The Young's modulus of Mg2Si (antifluorite) is to be brought to 108.5 GPa, within 0.7 GPa, by choosing the share of Si replaced by Ge. Calculations use PET-OMat-S in UPET. Only the settings 0, 25, 50, 75 and 100 % are available for calculation.

The first run, at 100 %, gives 89.5 GPa. At the starting setting, which lies at one end of the range, the value came out too low. All remaining candidates lie on one side of this setting. Of these, 50 % was run next. Its result is 104.3 GPa. A straight line through the last two runs reaches the target at about 36 %. The nearest available setting is 25 %, which gives 108.3 GPa. This run at 25 % gives 108.3 GPa, which meets the target of 108.5 GPa. The search took three runs.

The runs described above are summarized below in the order in which they were performed.

<table>
<tr><th>share replaced (%)</th><th>Young's modulus (GPa)</th></tr>
<tr><td>100</td><td>89.5</td></tr>
<tr><td>50</td><td>104.3</td></tr>
<tr><td>25</td><td>108.3</td></tr>
</table>